### A crystal with a set mean nearest-neighbour distance among crystals of space group P4_2/nmc that contain chlorine

8 crystals of space group P4_2/nmc that contain chlorine are candidates. Target mean nearest-neighbour distance: 2.597 Å, within 0.040 Å. Each is calculated in turn with PBEsol in VASP. Mean atomic mass, already known, for each candidate:

| candidate | mean atomic mass (u) |
|---|---|
| CsLuCl4 | 74.9 |
| CsScCl4 | 53.3 |
| KClO4 | 23.1 |
| NaClO4 | 20.4 |
| CsClO4 | 38.7 |
| RbClO4 | 30.8 |
| LiClO4 | 17.7 |
| CsInCl4 | 64.9 |

Earlier results for crystals of space group P4_2/nmc that contain chlorine show that those with a higher mean atomic mass mostly have a larger mean nearest-neighbour distance. This guides the choice.

CsClO4 first: 1.757 Å. The value lies below the target, and a candidate with a higher mean atomic mass is taken: CsLuCl4 (74.9 u), which gives 2.610 Å. This crystal meets the target of 2.597 Å within tolerance. Search ends.